On locating a prescribed mean nearest-neighbour distance among crystals that contain iridium

It is asked which of 10 crystals that contain iridium has a mean nearest-neighbour distance of 2.3750 Å, within 0.0100 Å. The mean nearest-neighbour distance is calculated with SevenNet-l3i5 in SevenNet 0.13.0 for one candidate at a time.

The candidates are listed below together with their mean atomic mass, which is already known.

| candidate | mean atomic mass (u) |
|---|---|
| CoIrRu (P3m1) | 117.41 |
| Mn3IrN (Pm-3m) | 74.21 |
| Mn3Ir (P6_3/mmc) | 89.26 |
| Al4CoNi2Ir (Pmmm) | 59.56 |
| NiIrGe2 (Pmn2_1) | 99.04 |
| SrScIr4 (F-43m) | 150.24 |
| Zr3Mn3Ir3Si2Ge (Imm2) | 95.33 |
| NiPd2IrGe2 (P-4m2) | 101.50 |
| Co3IrSi3Ge (R3) | 65.74 |
| CuAgIrRu (P4mm) | 116.18 |

For crystals that contain iridium, a higher mean atomic mass has mostly been found to go with a larger mean nearest-neighbour distance in earlier results, and the choice of the next candidate is guided accordingly.

The calculation is first performed for NiPd2IrGe2, yielding a mean nearest-neighbour distance of 2.4739 Å. A crystal with a lower mean atomic mass is needed because the last value is too high. The choice falls on Mn3Ir (mean atomic mass 89.26 u), which gives 2.4673 Å. To lower the result, a crystal with a lower mean atomic mass is required, and Mn3IrN, with 74.21 u, is selected. It gives 2.1126 Å. The search closes without a crystal being identified. From the values computed so far and from the guiding rule, a mean atomic mass between 74.21 u and 89.26 u is indicated for the sought crystal. No candidate that remains untried lies within this range. The nearest value, 2.4673 Å, was found for Mn3Ir.